This example searches 11 crystals of space group P4/mmm for a shear modulus of 26.1 GPa, within 6.0 GPa. Using GPAW with PBE, we calculate the candidates one by one.

Each candidate's mean nearest-neighbour distance has been calculated before, and the values are summarised below.

| candidate | mean nearest-neighbour distance (Å) |
|---|---|
| SnPbTe2 | 3.239 |
| HfTiC2 | 2.254 |
| Sc2PCl3 | 2.538 |
| Mg4SiGe | 2.763 |
| HfTiN2 | 2.208 |
| Sc3InN4 | 2.240 |
| AlFeCo2 | 2.465 |
| CuSnPF | 2.266 |
| Ga2CoRu | 2.554 |
| Sc2PBr3 | 2.668 |
| CoCu | 2.471 |

In earlier results for crystals of space group P4/mmm, the mean nearest-neighbour distance and the shear modulus have mostly moved in opposite directions, so that a larger mean nearest-neighbour distance usually means a lower shear modulus. We follow this pattern when choosing the next candidate. The first candidate is Sc3InN4, with a shear modulus of 131.7 GPa. Too high. Mg4SiGe, with a larger mean nearest-neighbour distance of 2.763 Å, comes next. It yields 42.0 GPa. This is too high, so a crystal with a larger mean nearest-neighbour distance comes next: SnPbTe2, with 3.239 Å. It gives 26.1 GPa. This matches the target within the tolerance, so this crystal is the one we were looking for.